Screening crystals that contain lithium for a target minimum direct gap

We look for a crystal with a minimum direct gap of 4.052 eV, within 0.100 eV, among 13 crystals that contain lithium. Each candidate is calculated separately with PBE+D3(BJ), using VASP.

Previous calculations supply the volume per atom of all candidates, as shown in the table below.

```
candidate  structure  volume per atom (Å³)
LiLaH2F2         R3m                  12.0
LiYI2F2          R3m                  25.0
LiAlNCl          R3m                  11.9
RbLiBr2O8        R3m                  22.6
LiHO            Cmcm                   7.3
LiBH8O7          P-1                   7.6
LiPO3            R3m                  15.3
LiSbNF           R3m                  14.2
LiInBr4         P3m1                  25.5
LiLaPCl          R3m                  23.8
LiSe2ClO2       Imm2                  21.8
LiNO3            R3m                  11.3
LiInNF           R3m                  12.8
```

In earlier results for crystals that contain lithium, candidates with a larger volume per atom have mostly had a smaller minimum direct gap. This is used here to narrow the choice.

The first candidate is LiSe2ClO2, and its minimum direct gap comes out as 0.829 eV. To raise the value toward the target, we move to a smaller volume per atom with LiHO, whose volume per atom is 7.3 Å³. Its result is 3.990 eV. The result falls within the tolerance, so this crystal is the one sought, found after two runs.